Finding the biaxial strain in the (0001) plane at which WMoSe2S2 (P-6m2) reaches a chosen density

Using the unnamed code and r2SCAN+D3(BJ)-ATM, we search for the biaxial strain in the (0001) plane at which WMoSe2S2 (P-6m2) reaches a density of 7.123 g/cm³ within 0.010 g/cm³. Calculations are available only at the following settings: -1, -0.5, 0, +0.5 and +1 %.

The first run, at +1 %, gives 7.035 g/cm³.

The value so far is too low. Because stretching a crystal usually lowers its density, the next setting should lie on the side this indicates, so we try +0.5 %. It gives 7.090 g/cm³.

A straight line through the last two runs reaches the target at about +0.20 %. The nearest available setting is 0 %, which gives 7.146 g/cm³.

Since 0 % and +0.5 % are neighbours and their results straddle 7.123 g/cm³ without either falling within the tolerance, no available setting fits. The best we can do is 0 %, at 7.146 g/cm³. Drawing a straight line between the two results, the target is reached at about +0.21 %.